Determination of the biaxial strain in the (010) plane that gives Na2In2S3 (C2/m) the required mean nearest-neighbour distance

At which biaxial strain in the (010) plane does Na2In2S3 (C2/m) attain a mean nearest-neighbour distance of 2.663 Å, within a tolerance of 0.001 Å? Calculations with PET-MAD-S 1.6 in UPET are used to answer this. Calculations are available only at the following settings: -0.8, 0, +0.8 and +1.6 %.

Starting at 0 %, the value obtained is 2.651 Å. The present value is too low. As stretching a crystal usually moves its atoms apart, the appropriate next setting is +0.8 %. The calculation at this setting gives 2.657 Å. On a linear estimate from the last two runs, the target lies near +1.60 %. The closest setting available is +1.6 %, and the result there is 2.663 Å. The result matches the target within the tolerance, and the workflow stops after three runs.